Looking through crystals of three elements for a given band gap

This entry records a search among 10 crystals of three elements for a band gap of 4.462 eV, within 0.200 eV. I run r2SCAN+D3(BJ) in the unnamed code for one candidate at a time. The crystal structures were relaxed beforehand with r2SCAN, not with the method used here. Each candidate is listed with its mean atomic mass, known beforehand.

| candidate | structure | mean atomic mass (u) |
|---|---|---|
| CuAsS2 | Pnma | 51 |
| MgSiP2 | I-42d | 29 |
| Ge3SnO8 | Immm | 39 |
| RbTe2Se6 | R-3m | 90 |
| Ge3SnO8 | C2 | 39 |
| Rb3NbO8 | I-42m | 40 |
| Si2N2O | Cmc2_1 | 20 |
| LaCS | C2/m | 61 |
| Zr4HfO10 | Immm | 47 |
| Y4TaN5 | I4 | 61 |

The choice is guided by earlier results for crystals of three elements, where a higher mean atomic mass has mostly come with a smaller band gap.

1. The first candidate is CuAsS2, and its band gap comes out as 0.394 eV.
2. The value falls short, so the next candidate is Si2N2O, with the lower mean atomic mass of 20 u. I get 5.611 eV.
3. Going by a straight line through the last two results, the target lies near a mean atomic mass of 27 u. The closest remaining candidate is MgSiP2, at 29 u, which gives 1.617 eV.

The search did not reach 4.462 eV. Based on what I have computed and on the rule behind the search, the mean atomic mass should be somewhere between 20 u and 29 u. None of the untested candidates lies in that range. My closest result is 5.611 eV, which I obtained for Si2N2O.